My question here is simple: what share of Y replaced by Sc brings the entropy at 298 K of YSb (rock salt) to 39.38 J/(K·mol of atoms), give or take 0.07 J/(K·mol of atoms)? To find out, I ran PET-OMAD-S calculations in UPET. I could only run the calculations at 0, 25, 50, 75 and 100 %, so the answer has to come from those settings.

My first run, at 25 %, gives 39.22 J/(K·mol of atoms).

Too low, but a single run does not show which way the value moves. A second run at 0 % gives 39.40 J/(K·mol of atoms). That is close enough to the target of 39.38 J/(K·mol of atoms), so the search ends after two runs.